This section looks for the biaxial strain in the (0001) plane that brings the effective hole mass of Al2Se3 (R3) to 1.26 mₑ within 0.01 mₑ. Each run is a PBE+D4 calculation in CP2K 2026.2. Runs can only be done at the following settings: 0, +0.75, +1.5 and +2.25 %.

The first run, at 0 %, gives 1.14 mₑ. The first run used the setting at one end of the range, and its result was too low. That leaves only the settings on one side, so the next run uses +1.5 %, which gives 1.24 mₑ.

Still short of the target, though moving the right way. At +2.25 %, further along, the result is 1.30 mₑ. The search ends without a match. The results for +1.5 % and +2.25 %, which sit next to each other, bracket the target of 1.26 mₑ, yet both miss it by more than the tolerance. +1.5 % is closer, at 1.24 mₑ, and a linear estimate puts the target at about +1.75 %.

The following table gives each run mentioned so far, in the order in which it was made.

\begin{tabular}{lr}
\hline
strain (\%) & hole mass (mₑ) \\
\hline
0 & 1.14 \\
1.5 & 1.24 \\
2.25 & 1.30 \\
\hline
\end{tabular}